Finding the share of S replaced by Se that gives Cd2TeS (P3m1) the lattice parameter c I want

The question is at which share of S replaced by Se the lattice parameter c of Cd2TeS (P3m1) reaches 7.1878 Å, within 0.0070 Å, and PBEsol calculations in VASP are used to find it. The calculations can only be done at 0, 25, 50, 75 and 100 %, not at values in between.

Starting at 100 %, the calculation yields 7.2768 Å. The first run used the setting at the very end of the range, and its result was too high, so the search continued with the settings on the only side left, beginning with 50 %. It gave 7.2061 Å. Continuing in the same direction to 25 %, since the previous step did not go far enough, gives 7.1735 Å. Both 25 % and 50 % were run, and the target of 7.1878 Å sits between their results, but neither is close enough to count. Of the two, 25 % is closer at 7.1735 Å. Drawing a straight line between the two results gives an estimate of about 36 %.